### A hunt through point defects in crystals that contain aluminium for a given maximum gap near the Fermi level

Which of 17 point defects in crystals that contain aluminium has a maximum gap near the Fermi level of 1.27 eV, within 0.09 eV? We calculate the maximum gap near the Fermi level of one candidate at a time with PBEsol in VASP. From earlier calculations, the distance to the site's neighbours of each candidate is known. The values are as follows.

```
candidate	crystal structure	defect	mean distance to neighbours (Å)
Sc3AlN4	I4/mmm	Si-doped, cell of 32 atoms	2.12
YAl3N4	Cm	12.5% C	2.02
Al2In3As5	Imm2	Mg-doped, cell of 30 atoms	2.57
LaAlO3	R-3c	Pd-doped, cell of 40 atoms	2.04
Al2SbAs	P3m1	Sn-doped, cell of 36 atoms	2.62
AlGa5As4P2	Pmm2	Ge-doped, cell of 24 atoms	2.44
Al2GaN3	P3m1	As-doped, cell of 24 atoms	2.23
AlGaO3	R32	P-doped, cell of 40 atoms	2.23
Al6InAs2P5	Imm2	10% Ge	2.46
AlInCu2O4	R-3m	Cd-doped, cell of 32 atoms	2.21
ScAlGa2O6	R3	8.33% N	2.03
Al3GaAs2P2	Pm	12.5% Si	2.42
AlInO3	R32	Zn-doped, cell of 40 atoms	2.17
Al5InN6	Cm	Ga-doped, cell of 24 atoms	1.98
AlGa5N6	P3m1	O-doped, cell of 48 atoms	2.00
Al4Sb3P	Cm	8.33% Te	2.74
Al4GaInN6	P3m1	O-doped, cell of 36 atoms	2.02
```

Among point defects in crystals that contain aluminium, a larger distance to the site's neighbours mostly goes with a smaller maximum gap near the Fermi level, according to earlier results. The search uses this to pick its next candidate.

1. The first candidate is Ga-doped Al5InN6, and its maximum gap near the Fermi level comes out at 2.37 eV.
2. To bring the value down, we try P-doped AlGaO3, with a distance to the site's neighbours of 2.23 Å, which is larger. It returns 1.28 eV.

This crystal fits the target, and the search finishes after two runs.